Lead-doped crystals: a search by change in volume per atom

I look among 9 lead-doped crystals for one with a change in volume per atom of 3.6 %, within 0.1 %. Each candidate is calculated separately with SevenNet-0 in SevenNet.

Here is the distance to the site's neighbours of each candidate, as known from previous calculations.

| candidate | crystal structure | defect | mean distance to neighbours (Å) |
|---|---|---|---|
| AlIn5As2P4 | Cm | Pb-doped, cell of 36 atoms | 2.74 |
| K2NaInP2 | C2/c | Pb-doped, cell of 24 atoms | 2.83 |
| Al2Ga3In3N8 | Cm | Pb-doped, cell of 32 atoms | 2.24 |
| ScAlInN3 | P-3m1 | Pb-doped, cell of 48 atoms | 2.40 |
| SnSe | rock salt | Pb-doped, cell of 32 atoms | 3.06 |
| LiH | rock salt | Pb-doped, cell of 54 atoms | 2.26 |
| Hf3Ti3C2N4 | Cm | Pb-doped, cell of 36 atoms | 2.44 |
| La2AlGaO6 | R-3 | Pb-doped, cell of 40 atoms | 2.19 |
| Sc2AlGaO6 | R3 | Pb-doped, cell of 40 atoms | 2.26 |

To pick candidates, I rely on what earlier results show for lead-doped crystals: those with a larger distance to the site's neighbours mostly have a smaller change in volume per atom.

My first calculation is for Pb-doped SnSe, which gives 0.5 %.

I need a higher value, so I go to a crystal with a smaller distance to the site's neighbours. For Pb-doped ScAlInN3, with 2.40 Å, I get 1.7 %.

Too low. The next candidate should have a smaller distance to the site's neighbours, so I pick Pb-doped La2AlGaO6 (2.19 Å), which gives 3.6 %.

That fits 3.6 % within the tolerance, and the search ends after three runs.